# Mean nearest-neighbour distance of CuAg (P4/mmm) as a function of strain along [001] under uniaxial stress

The aim was to find the strain along [001] under uniaxial stress for which the mean nearest-neighbour distance of CuAg (P4/mmm) equals 2.6921 Å within 0.0020 Å. All runs used PBEsol in SIESTA. Calculations are available only at the following settings: -3, -1.5, 0, +1.5 and +3 %.

At -1.5 %, the calculation gives 2.6830 Å. It is known that stretching a crystal usually moves its atoms apart. As the value so far was too low, the search moved to +1.5 %, where the result was 2.7026 Å. The straight line through the last two points meets the target at roughly -0.1 %. We therefore ran 0 %, the nearest available setting, and obtained 2.6911 Å. This lies within the tolerance of the target value, and the search therefore stops here.